The aim was a lattice parameter b of 3.956 Å for BiS2 (C2/m), within 0.006 Å, by adjusting the share of Bi replaced by Sb. All runs were HSE06+D3 calculations in VASP. The calculations can only be run at 0, 25, 50, 75 and 100 %.

To begin with I did a run at 0 % and got 4.015 Å.

The first run used a setting at one end of the range, and its result was too high. That leaves only the settings on one side, so I tried 25 % next, which gave 3.989 Å.

Fitting a straight line to the last two runs points to about 57 %. The run at 50 %, as close to that as the settings allow, gave 3.959 Å.

That falls within the tolerance, so no further runs were needed.

I've listed every run below in the order it was carried out.

| share replaced (%) | b (Å) |
|---|---|
| 0 | 4.015 |
| 25 | 3.989 |
| 50 | 3.959 |